This entry seeks, among 12 crystals that contain yttrium, one with an effective hole mass of 0.51 mₑ, within 0.06 mₑ. The effective hole mass is calculated for one candidate at a time with PBE in VASP.

Earlier calculations give the minimum direct gap of each candidate, as listed below.

```
candidate    structure  minimum direct gap (eV)
YAlN2            P-6m2                    0.318
Y2ScAlO6         Fm-3m                    2.585
LaYCr2O6            R3                    1.509
YAgSe2            P3m1                    1.003
Y2AlGaIn2N6         Pm                    1.369
Y4AlN5            R-3m                    1.003
Y2ScInN4         I-4m2                    0.835
Y2TeS2          I4_1md                    1.892
LaYSc2O6        P4/mmm                    2.563
YGaO3         P6_3/mmc                    2.780
YAlGa2N4         I-4m2                    0.377
YScGaN3           C2/c                    0.974
```

Earlier results for crystals that contain yttrium show that those with a larger minimum direct gap mostly have a larger effective hole mass. This guides the choice among the candidates.

Starting with LaYSc2O6 gives 0.71 mₑ. Too high a value calls for a smaller minimum direct gap. The candidate Y2TeS2, with 1.892 eV, is calculated next and gives 1.67 mₑ. Y2TeS2 does not follow the rule of thumb: its result lies further from the target. The minimum direct gap is only part of the picture. Since the result exceeds the target, Y2AlGaIn2N6 follows, its minimum direct gap being smaller at 1.369 eV. The result is 0.71 mₑ. With the result too high, YAgSe2 is chosen for its smaller minimum direct gap of 1.003 eV. It returns 0.50 mₑ. With this result, the crystal sought has been found, and the search stops after four runs.